Crystals that contain iron screened for Debye temperature

We look for a Debye temperature of 324.9 K, within 10.0 K, among 11 crystals that contain iron. Each candidate gets its own PET-OMat-S calculation in UPET.

The volume per atom of every candidate has been calculated before. These values appear in the table.

```
candidate    structure  volume per atom (Å³)
MnFe2Co7Pt2       Pmm2                 12.01
TaFeO4            Cmcm                 13.47
Mn3Fe8Co           R32                 10.28
Ta4FeS8          F-43m                 19.38
FeCo3            P-3m1                 11.04
FePdPt2           Pmmm                 14.22
Fe3NiPt2          C2/m                 13.18
TmInFe2        Heusler                 17.21
Ti2FeNiO6           R3                 10.64
Fe4Co2NiPt        Amm2                 12.09
Fe2CoGe          F-43m                 11.67
```

For crystals that contain iron, volume per atom and Debye temperature mostly move in opposite directions in earlier results. A larger volume per atom thus points to a lower Debye temperature. This rule is limited to crystals that contain iron.

1. MnFe2Co7Pt2 is calculated first and gives 355.9 K.
2. This is too high. The next candidate should have a larger volume per atom. Fe3NiPt2, at 13.18 Å³, gives 338.3 K.
3. A straight line through the two latest results hits the target at a volume per atom of roughly 14.07 Å³. The best match left is FePdPt2 with 14.22 Å³. Its value is 320.0 K.

This crystal is the one we were looking for. The search ends after three runs.